The aim here is to find the pressure at which KLaSn2O6 (P4/mmm) attains a minimum direct gap of 3.50 eV, to within 0.04 eV. The answer comes from calculations with HSE06@PBE, run in GPAW. All structures entered the calculations already relaxed, the relaxation having been done with PBE. Calculations are available only at the following settings: 0, 2.5, 5, 7.5 and 10 GPa.

The first run, at 0 GPa, gives 3.28 eV. Since the first run already used an extreme setting and its result came out too low, there was no choice about the direction of the next step. That step was 5 GPa, with a result of 3.72 eV. On a linear estimate from the last two runs, the target lies near 2.5 GPa. The nearest setting on offer is 2.5 GPa, with a result of 3.51 eV. The result falls within the tolerance, which concludes the search.